For AuSn (NiAs type), at which pressure does the lattice parameter c come to 5.54 Å within 0.01 Å? This is settled by MACE-MPA-0 calculations in MACE. Worth bearing in mind that runs are limited to 0, 2, 4 and 6 GPa.

We begin at 0 GPa, which gives 5.64 Å. Current result too high. Physically, pressure usually shortens the lattice parameters. That points towards 2 GPa, which returns 5.60 Å. The value moved towards the target without reaching it, so we go further, to 4 GPa, and get 5.57 Å. Drawing a straight line through the last two points puts the target near 6.0 GPa. We run the nearest available setting, 6 GPa, and get 5.54 Å. That is near enough to 5.54 Å. Search finished after four runs.